Finding the pressure that gives AlCuPt (I4mm) a set density

The density of AlCuPt (I4mm) depends on the pressure. We look for the setting that gives 11.87 g/cm³, within 0.04 g/cm³. Each run uses PBEsol in VASP. Only a fixed set of settings is available: 0, 3, 6 and 9 GPa.

We begin with 0 GPa. This gives 11.78 g/cm³.

Here pressure raises the density. Our result is too low, so 3 GPa is the sensible next step. It yields 11.98 g/cm³.

The target of 11.87 g/cm³ sits between the results of 0 GPa and 3 GPa, two adjacent settings. Neither is close enough. So the search stops here. The nearer one is 0 GPa, which gives 11.78 g/cm³. A straight line between them meets the target at about 1.3 GPa.